For PbTiO3 (Amm2), the biaxial strain in the (001) plane giving a volume per atom of 13.06 Å³ within 0.02 Å³ is sought by calculation (SevenNet-l3i5, SevenNet). Only the following settings are open for runs: -0.75, 0, +0.75 and +1.5 %.

First run at +1.5 %: 13.36 Å³.

With the value too high, 0 % is taken next, since stretching a crystal usually gives it more volume. Obtained: 13.11 Å³.

Not yet far enough. Continuing in the same direction to −0.75 % gives 12.99 Å³.

The target 13.06 Å³ falls between the results of the neighbouring settings −0.75 % and 0 %. Neither is within tolerance. Best available: 0 %, 13.11 Å³. By linear interpolation the target would be reached near −0.31 %.

Runs, in chronological order:

| strain (%) | volume per atom (Å³) |
|---|---|
| 1.5 | 13.36 |
| 0 | 13.11 |
| −0.75 | 12.99 |